In this part I wanted to find out at which strain along [0001] under uniaxial stress the minimum direct gap of Ga3AlN4 (P3m1) reaches 3.24 eV, within 0.02 eV. To answer this I ran calculations with HSE06@PBE in GPAW. All structures were taken from an earlier relaxation with PBE. The settings available to me were -1, 0, +1 and +2 %, and no others.

At 0 %, where I began, the value came out as 3.39 eV.

The value was above the target, but with only one run I did not know in which direction to change the setting. I therefore tried +1 % next and got 3.29 eV.

The last step went the right way but not far enough, so I went further on to +2 %. This gave 3.18 eV.

Neither +1 % nor +2 % gives a result within the tolerance of the target, although the target of 3.24 eV lies between their results and the two settings are neighbours. The best I could get was 3.29 eV with +1 %. A straight line between the two results reaches the target at roughly +1.5 %.